For Ta4NbN5 (Amm2), the biaxial strain in the (001) plane giving a mean nearest-neighbour distance of 2.2191 Å, within 0.0010 Å, is located through CHGNet 0.3.0 calculations in the chgnet package. Calculations can be set up at -3, -2, -1 and 0 % and at no other settings.

A first calculation at 0 % yields 2.2337 Å.

Stretching a crystal usually moves its atoms apart. As the value is too high, −2 % is the next setting to try. It gives 2.2188 Å.

This is close enough to 2.2191 Å. The search is complete.